Among 10 crystals of space group P1, we want one with a minimum optical phonon frequency of 53 cm⁻¹, accepting a deviation of up to 1 cm⁻¹. The candidates are run one by one with PET-MAD-S 1.6 in UPET.

Below are the values of bulk modulus for all candidates, as obtained in earlier calculations.

```
candidate      bulk modulus (GPa)
Zn2Si2SbAsP2                   71
Si10Ge5C                       90
Ga2InB3As2P4                   96
AlGaCu2SeS3                    75
SiGeSeS3                       26
Ga2InSb3As2P4                  46
Zn2Pb2SbAsP2                   55
AlInCu2SeS3                    71
Hg2GeSnSb3P                    47
AlTlCu2SeS3                    70
```

Among crystals of space group P1, a higher bulk modulus has mostly gone together with a higher minimum optical phonon frequency in earlier results. That trend helps decide which candidate to try next.

The search begins with Hg2GeSnSb3P, with a minimum optical phonon frequency of 20 cm⁻¹. Since the value is too low, we picked AlGaCu2SeS3, which has a higher bulk modulus of 75 GPa. The result is 66 cm⁻¹. From a linear estimate through the last two points, the target corresponds to a bulk modulus near 67 GPa. The closest candidate left is AlTlCu2SeS3, at 70 GPa, which yields 63 cm⁻¹. Drawing a straight line through the last two results, we expect the target at a bulk modulus of roughly 53 GPa. Zn2Pb2SbAsP2, with 55 GPa, is the nearest remaining candidate and gives 53 cm⁻¹. This crystal meets the target within the tolerance, so no further candidates were needed after four runs.